Looking through crystals of three elements for the right effective hole mass

We have 11 crystals of three elements and want one whose effective hole mass is 1.717 mₑ, give or take 0.100 mₑ. The effective hole mass is calculated with VASP at the PW91 level, one crystal at a time. The crystal structures used here had already been relaxed with PBEsol, which is a different method. Before we begin, it helps to look at the minimum direct gap of each candidate, known from earlier calculations.

```json
[
  {"candidate": "ZrSiO4", "structure": "P2_1", "minimum direct gap (eV)": 2.46},
  {"candidate": "GaAlAs2", "structure": "Cm", "minimum direct gap (eV)": 1.13},
  {"candidate": "Si3GeC2", "structure": "C222_1", "minimum direct gap (eV)": 0.33},
  {"candidate": "Mg2Hg3Te5", "structure": "Imm2", "minimum direct gap (eV)": 0.42},
  {"candidate": "CaTeO4", "structure": "P6_222", "minimum direct gap (eV)": 2.43},
  {"candidate": "AlTlF4", "structure": "I4/mcm", "minimum direct gap (eV)": 4.23},
  {"candidate": "Al3SbAs2", "structure": "P3m1", "minimum direct gap (eV)": 0.75},
  {"candidate": "HgGeSe2", "structure": "Pmn2_1", "minimum direct gap (eV)": 0.51},
  {"candidate": "VGaC2", "structure": "P6_3mc", "minimum direct gap (eV)": 1.02},
  {"candidate": "CaPbF4", "structure": "R-3m", "minimum direct gap (eV)": 4.94},
  {"candidate": "LiGaS2", "structure": "P-3m1", "minimum direct gap (eV)": 2.07}
]
```

In earlier results for crystals of three elements, the minimum direct gap and the effective hole mass mostly rise together, with a larger minimum direct gap going with a larger effective hole mass. This tells us which candidate to pick.

First, VGaC2: the calculation gives 0.776 mₑ. That is too low, so we pick a crystal with a larger minimum direct gap: LiGaS2, whose minimum direct gap is 2.07 eV. It gives 0.537 mₑ. With LiGaS2, we have moved away from the target despite the rule of thumb. The minimum direct gap alone does not decide the result, and we carry on searching. We are below the target, so we go to ZrSiO4, whose minimum direct gap is larger at 2.46 eV. This gives 1.742 mₑ. This lies within the tolerance, so we have found our crystal after three runs.